A screen of crystals that contain palladium by Young's modulus

Which of 11 crystals that contain palladium has a Young's modulus of 170.1 GPa, within 4.0 GPa? The Young's modulus is calculated for one candidate at a time. The calculations use PET-OMat-S in UPET 0.3.1.

Each candidate's volume per atom comes from an earlier calculation. The table gathers these values.

```
candidate    structure  volume per atom (Å³)
La2CuPd         P4/mmm                 24.69
Mg2Pd           P6_222                 19.25
CrPd3Pt             Cm                 14.91
LiPd3Pt6            Pm                 15.16
Ni5Pd2PtSi8         Pm                 13.30
Pd7IrSi6Ge2         Pm                 15.38
Cu2PdSn         Pmn2_1                 15.11
FePd3B4             Pm                  9.99
Al3NiPd           P3m1                 15.02
Ni3Pd            P-3m1                 12.13
Co2AgPd           P2/m                 13.90
```

Earlier results for crystals that contain palladium show a trend. Those with a larger volume per atom mostly have a lower Young's modulus. This guides the choice.

First comes La2CuPd. Its result is 34.2 GPa.

The result is below the target. A crystal with a smaller volume per atom is needed. Co2AgPd has a volume per atom of 13.90 Å³, and it gives 152.9 GPa.

Use a straight line through the two latest results. It suggests a volume per atom of about 12.34 Å³. The nearest candidate left is Ni3Pd, at 12.13 Å³. It gives 166.6 GPa.

The search ends here. This crystal is the one sought.